Locating the pressure at which Nb2VSi5Ge (I4mm) reaches a target lattice parameter a

The question is which pressure brings the lattice parameter a of Nb2VSi5Ge (I4mm) to 3.2196 Å, within 0.0030 Å. Calculations with PBE in Quantum ESPRESSO answer it. The available settings are limited to 0, 3, 6 and 9 GPa.

First run, at 0 GPa: 3.2598 Å.
Current result: too high. Because pressure usually shortens the lattice parameters, the search moves to 3 GPa. Result: 3.2385 Å.
By a linear estimate the target lies at about 5.7 GPa. The next run is at the nearest available setting, 6 GPa: 3.2189 Å.
The target is 3.2196 Å, and this result is within tolerance. The search ends after three runs.